The aim is to find the pressure at which GePb4C3 (P-4m2) has a lattice parameter c of 11.626 Å, within 0.020 Å. Each run is a PET-OMat-S calculation in UPET. No settings other than 0, 2, 4 and 6 GPa can be run.

A first calculation at 0 GPa yields 11.840 Å. The current value is too high. Since pressure usually shortens the lattice parameters, the next run uses 2 GPa, which gives 11.723 Å.

A linear estimate from the last two runs puts the target near 3.7 GPa. The next run is at 4 GPa, the closest setting available, and gives 11.614 Å. This matches the target within tolerance. Three runs in total.